The task is to find, among 11 crystals of three elements, a crystal with a band gap of 1.20 eV, within 0.10 eV. Candidates are calculated one after another with PBE+D3(BJ) in CP2K 2026.2. Structural relaxation was carried out beforehand, with PBE.

The following table gives the known mean atomic mass of every candidate.

```
candidate         structure  mean atomic mass (u)
AgGaS2                I-42d                 60.43
SrSnO3     cubic perovskite                 50.87
K6CdTe4              P6_3mc                 77.95
Al2In3P5                R3m                 55.33
Na5In3O4             I4/mmm                 43.62
Mg3Zn2O5               C2/m                 28.37
LaGaSe3                R-3c                 89.11
AuHg2Bi               F-43m                201.78
GaIn3As4               Amm2                 89.23
SnSiO4                 P2_1                 35.13
MgHg2O3              Cmc2_1                 78.91
```

For crystals of three elements, earlier results indicate that a higher mean atomic mass mostly goes with a smaller band gap, and the choice of candidates is guided by this.

We begin with MgHg2O3, which gives 0.00 eV.

This is too low, so a crystal with a lower mean atomic mass is chosen next: Mg3Zn2O5, with a mean atomic mass of 28.37 u. It gives 2.49 eV.

A straight line through the last two results puts the target at a mean atomic mass of about 54.55 u. Of the remaining candidates, Al2In3P5 comes nearest (55.33 u), and it gives 1.16 eV.

With this value the target of 1.20 eV is met within the tolerance, and this crystal is taken as the one sought.